For BN (P6_3/mmc), the biaxial strain in the (0001) plane is to be found at which the minimum direct gap equals 6.478 eV to within 0.020 eV. The question is answered by calculations with TASK, using GPAW. Relaxation of the crystal structures had been carried out with r2SCAN+rVV10 in advance. No settings other than -2.4, -1.2, 0, +1.2 and +2.4 % were considered in the calculations.

A first run is made at 0 %. It gives 6.262 eV. The value is too low. Since one run does not show which way to go, a second run is made at +1.2 %. It gives 6.165 eV.

A linear estimate through the last two results gives about −2.7 %. The closest available setting, −2.4 %, is used next and yields 6.465 eV. The deviation from the target is within the tolerance. The search was therefore closed.